## A crystal with a chosen mean nearest-neighbour distance among crystals of space group Imm2

Candidates from a set of 12 crystals of space group Imm2 are calculated one at a time with r2SCAN in the unnamed plane-wave code, until one shows a mean nearest-neighbour distance of 2.8303 Å within 0.0400 Å. The table collects the mean atomic mass of the candidates, which we know before starting.

```
candidate     mean atomic mass (u)
Ge4Sn                        81.85
Nb2V2CN3                     42.72
Cd5Se4S                      91.00
TaNbP2                       83.95
ZrSi3Ge5Pb                   74.58
Al3Sb2As                     66.56
Cd2HgTe3                    134.70
Si7Ge3                       41.45
La3Sc                       115.42
Cs3Rb2Ca2As3                 87.46
MgCd2Te3                    105.32
Cd4HgTe4Se                  123.96
```

Earlier results for crystals of space group Imm2 show that those with a higher mean atomic mass mostly have a larger mean nearest-neighbour distance, and this trend guides the choice among the candidates.

A first calculation for Ge4Sn gives 2.4915 Å.

The value falls short of the target, and we choose MgCd2Te3, whose mean atomic mass is higher at 105.32 u. It gives 2.8112 Å.

With this result, the search finds the crystal that matches the target of 2.8303 Å.